## Selecting from crystals that contain selenium a crystal with a wanted band gap

Problem: 13 crystals that contain selenium are candidates for a band gap of 1.9 eV, within 0.1 eV. We calculate them one by one with GLLB-SC in GPAW. The structures had been relaxed beforehand with a different method, PBEsol. The candidates, with their known mean atomic mass:

```
candidate   structure  mean atomic mass (u)
RuSe2            Pa-3                  86.3
Ca4SbAsSe        P3m1                  62.3
MgCd2Se3        I-4m2                  81.0
Ga2CdSe4         Aem2                  81.1
Mg2TeSe            Cm                  63.8
Cd3Se2S            Cm                  87.9
ZnPb2Se3         P3m1                 119.4
HgPbSe2          P3m1                 141.4
ZnCd2SeS2       I-4m2                  72.2
Ca2Zn2SeS3       P3m1                  48.3
Cd5Te4Se          I-4                 115.1
RbAu3Se2        P-3m1                 139.1
Cd5TeSe2S2       Imm2                  91.2
```

Use the trend found earlier for crystals that contain selenium: a higher mean atomic mass mostly means a smaller band gap.

The search begins with HgPbSe2, giving 0.9 eV.

Too low, so the next pick has a lower mean atomic mass: Cd5Te4Se, 115.1 u, giving 1.4 eV.

A linear estimate places the target at about 88.8 u in mean atomic mass. Of the remaining crystals, Cd3Se2S (87.9 u) is nearest. Result: 1.7 eV.

A straight line through the last two results puts the target at a mean atomic mass of about 69.8 u. Of the crystals left, ZnCd2SeS2 comes nearest (72.2 u), and it gives 2.2 eV.

Linear estimate from the last two results: a mean atomic mass of about 81.6 u. The closest remaining candidate is Ga2CdSe4, at 81.1 u. It gives 1.9 eV.

Its value matches 1.9 eV within the tolerance, so this is the crystal looked for.